This search examines 11 crystals of three elements for a formation energy of −1.7841 eV/atom, with a tolerance of 0.0700 eV/atom. Each candidate is calculated individually with PBEsol, using VASP.

For each candidate, the mean nearest-neighbour distance is available from earlier calculations. The values are as follows.

```
candidate         structure  mean nearest-neighbour distance (Å)
MgZn3S4              Pmc2_1                                2.333
Li2SnO3              Cmc2_1                                1.943
ZnCo2C              Heusler                                2.303
CsMoF3     cubic perovskite                                2.317
IrMo3O8                P2/m                                1.974
CaCd2As2              P-3m1                                2.761
ZrHf3S8               I-42m                                2.490
Li3La3Si4              Amm2                                2.697
CaHfPt10             P6/mmm                                2.700
Fe2Ni3Pt3              Pmm2                                2.496
Ag8Sb3As               P4mm                                2.763
```

The choice of candidates is guided by earlier results for crystals of three elements, in which a larger mean nearest-neighbour distance mostly accompanies a higher formation energy.

The search begins with Fe2Ni3Pt3, which gives −0.1373 eV/atom. The value is above the target. A smaller mean nearest-neighbour distance is therefore sought, and Li2SnO3 (1.943 Å) is calculated next, giving −1.8419 eV/atom. It is thus the crystal that was sought, and the search ends here.